Finding a suitable basal-plane thermal expansion coefficient at 300 K among crystals that contain sulfur

We ask which of 12 crystals that contain sulfur has a basal-plane thermal expansion coefficient at 300 K of 16 ×10⁻⁶/K, within 1 ×10⁻⁶/K. The basal-plane thermal expansion coefficient at 300 K is calculated with PBEsol in Quantum ESPRESSO, one candidate at a time. Earlier calculations give the formation energy of each candidate, as listed in the following table.

<table>
<tr><th>candidate</th><th>formation energy (eV/atom)</th></tr>
<tr><td>HfSiS (P4/nmm)</td><td>−1.274</td></tr>
<tr><td>CdS (NiAs type)</td><td>−0.500</td></tr>
<tr><td>LiNbS2 (P6_3/mmc)</td><td>−1.432</td></tr>
<tr><td>MgCdSeS (P3m1)</td><td>−0.936</td></tr>
<tr><td>CdHgSeS (P3m1)</td><td>−0.369</td></tr>
<tr><td>LiYS2 (R-3m)</td><td>−1.922</td></tr>
<tr><td>ZnS (wurtzite)</td><td>−0.822</td></tr>
<tr><td>TiS (NiAs type)</td><td>−1.612</td></tr>
<tr><td>RbLiS (P4/nmm)</td><td>−1.236</td></tr>
<tr><td>BeSO4 (I-4)</td><td>−1.944</td></tr>
<tr><td>RbYS2 (R-3m)</td><td>−1.926</td></tr>
<tr><td>ZnBeS2 (P3m1)</td><td>−0.917</td></tr>
</table>

Earlier results give a useful pointer here: among crystals that contain sulfur, those with a higher formation energy tend, in most cases, to have a smaller basal-plane thermal expansion coefficient at 300 K. A first calculation on ZnS yields 7 ×10⁻⁶/K. This is too low, so a crystal with a lower formation energy is chosen next: TiS, with a formation energy of −1.612 eV/atom. It gives 13 ×10⁻⁶/K. Since the value is too low, we move to a crystal with a lower formation energy, namely LiYS2 at −1.922 eV/atom. Its result is 16 ×10⁻⁶/K. Since this result falls within the tolerance, this is the crystal that was sought, found after three runs.